**Tuning the volume per atom of MgTiBi2O6 (R-3) by changing the biaxial strain in the (0001) plane**

The task: find the biaxial strain in the (0001) plane at which MgTiBi2O6 (R-3) has a volume per atom of 12.86 Å³, give or take 0.05 Å³. Calculations with PBEsol, run in GPAW 26.7.0, will answer it. For this question, the allowed settings are -3, -1.5, 0, +1.5 and +3 %. A run at any other setting is not possible.

At -1.5 %, the first run comes out at 12.01 Å³. So far the value is too low. Since stretching a crystal usually gives it more volume, the next setting should lie on the side this points to, so we try +1.5 %. It gives 12.56 Å³. Using a straight line through the two latest results, the estimate is about +3.1 %. The closest setting we can use is +3 %, and it yields 12.86 Å³. This result is close enough to the target of 12.86 Å³, and the search stops here after three runs.

For reference, here are all the runs from this walkthrough, listed in the order they were carried out.

| strain (%) | volume per atom (Å³) |
|---|---|
| -1.5 | 12.01 |
| 1.5 | 12.56 |
| 3 | 12.86 |